# Finding the biaxial strain in the (100) plane that gives Zn2SeS (Cm) a chosen in-plane stress

This section follows a search for the biaxial strain in the (100) plane at which the in-plane stress of Zn2SeS (Cm) equals 1.3 GPa within 0.1 GPa, using MACE-MPA-0 in MACE. The calculations can only be run at the following settings: -1, -0.5, +0.5 and +1 %.

Our first run is at -0.5 %. It gives -0.7 GPa. As more stretching needs more tensile stress, and the present value is too low, the search moves towards +1 %. With this setting we obtain 1.3 GPa. This result is close enough to the target of 1.3 GPa, and the search stops after two runs.